A chosen surface energy sought among films that contain strontium

Sought among 12 films that contain strontium: a surface energy of 0.25 J/m², within 0.02 J/m². Candidates are calculated one at a time with PBE in VASP.

Known mean nearest-neighbour distances of the candidates, taken from earlier calculations, are listed below.

```
candidate,crystal structure,film,mean nearest-neighbour distance (Å)
Na5SrCaP3(100),I-4m2,9.9 Å,2.912
SrCO3(010),Pnma,10.3 Å,1.536
SrLaI4(001),C2/c,12.4 Å,3.279
SrCa(110),P4/mmm,17.3 Å,4.010
SrSnO3(100),Pnma,5.8 Å,2.111
Sr2MnO4(001),I4/mmm,6.3 Å,2.126
SrAg2Si2(100),I4/mmm,8.8 Å,2.623
SrSi(100),Cmcm,4.8 Å,2.764
Sr2ZrSnO6(100),I4/m,11.6 Å,2.145
SrAlGe(11-20),P-6m2,8.7 Å,2.786
SrZn2As2(11-20),P-3m1,8.5 Å,2.626
BaSrCuO3(100),C2/m,6.5 Å,2.194
```

For films that contain strontium, earlier results link a larger mean nearest-neighbour distance mostly to a lower surface energy. The choice of candidates follows this.

First candidate: SrAlGe(11-20), 0.78 J/m².

Above the target, so a larger mean nearest-neighbour distance is tried next. SrLaI4(001), at 3.279 Å, gives 0.25 J/m².

This crystal is the one looked for, and the search ends here.